The aim is to determine at which biaxial strain in the (001) plane the mean nearest-neighbour distance of Al2NiCu (P4/mmm) reaches 2.5431 Å, within 0.0020 Å. This is addressed with calculations at the PW91 level in SIESTA 5.4.2. Calculations are available only at 0, +1.2, +2.4 and +3.6 %.

A first calculation at 0 % yields 2.5300 Å.
So far the result is too low. It is known that stretching a crystal usually moves its atoms apart. The search therefore moves to +1.2 %, and the result there is 2.5386 Å.
The target has not yet been reached, although the last step went the right way. The next calculation is carried out beyond the previous setting, at +2.4 %, giving 2.5468 Å.
Although 2.5431 Å lies between the results for +1.2 % and +2.4 %, which are adjacent among the available settings, both results lie outside the tolerance. The best available setting is therefore +2.4 %, with 2.5468 Å. Linear interpolation between the two gives approximately +1.9 % as the point where the target would be met.

The table below summarises every run described above, in the sequence in which it was performed.

| strain (%) | mean nearest-neighbour distance (Å) |
|---|---|
| 0 | 2.5300 |
| 1.2 | 2.5386 |
| 2.4 | 2.5468 |